For GaCuO2 (P6_3/mmc), the strain along [0001] under uniaxial stress required for a band gap of 0.767 eV within 0.009 eV is located by successive PBEsol runs in SIESTA 5.4.2. Calculations are available only at the following settings: -1, 0, +1 and +2 %.

Starting at 0 %, the calculation returns 0.888 eV. This is above the target. A second run at -1 % establishes the direction and gives 0.949 eV. A straight line through the last two runs reaches the target at about +2.0 %. The nearest available setting, +2 %, gives 0.770 eV. This lies within the tolerance, and the search ends.